Which of the crystals that contain lanthanum has the wanted formation energy

There are 8 crystals that contain lanthanum to choose from. The target is a formation energy of -0.7657 eV/atom, with a tolerance of 0.1000 eV/atom. The candidates are calculated one after another with PBEsol in VASP.

Earlier calculations give the volume per atom for every candidate. We collect them in the following table.

| candidate | volume per atom (Å³) |
|---|---|
| La2AlNiO6 (P4/mmm) | 10.77 |
| SrLa3As3S (P-6m2) | 32.96 |
| LaScO3 (C2/c) | 13.12 |
| LaGe2 (I4/mmm) | 25.62 |
| La2ScAlN4 (R3m) | 13.66 |
| Li2LaBiS4 (C2/m) | 21.49 |
| La2ScAlO6 (Cm) | 15.04 |
| La4MnFe3Si4 (P-4m2) | 19.27 |

Earlier results for crystals that contain lanthanum show a trend. Those with a larger volume per atom mostly have a higher formation energy. We use this to guide the choice.

For the first run, I chose La2AlNiO6. Its calculated formation energy is -2.8570 eV/atom. This result is too low. So the next candidate should have a larger volume per atom. I chose LaGe2, with a volume per atom of 25.62 Å³. It gives -0.4572 eV/atom. Following a linear estimate, the target should lie at a volume per atom of about 23.71 Å³. No remaining crystal is closer to this than Li2LaBiS4, at 21.49 Å³. Its result is -1.3212 eV/atom. After three runs, no matching crystal was found. The search rule and the earlier results set the expected volume per atom between 21.49 Å³ and 25.62 Å³. However, no untried candidate has a volume per atom in this interval. The nearest result belongs to LaGe2, with a value of -0.4572 eV/atom.